**Biaxial strain in the (001) plane as a handle on the strain normal to the plane of AlGa2N3 (I-4m2)**

Here's the question: at which biaxial strain in the (001) plane does the strain normal to the plane of AlGa2N3 (I-4m2) reach 0.6 %, to within 0.1 %? We answer it with PBEsol calculations in Quantum ESPRESSO. Before guessing, remember that the setting can only be -1, -0.5, +0.5 and +1 %, because those are the runs we are able to do.

We start at −1 % and get 1.1 %. So far the result is too high. We know that a crystal that is stretched in a plane usually gets thinner across it. That points us to −0.5 %, which comes out at 0.6 %. That is within the tolerance, so we stop.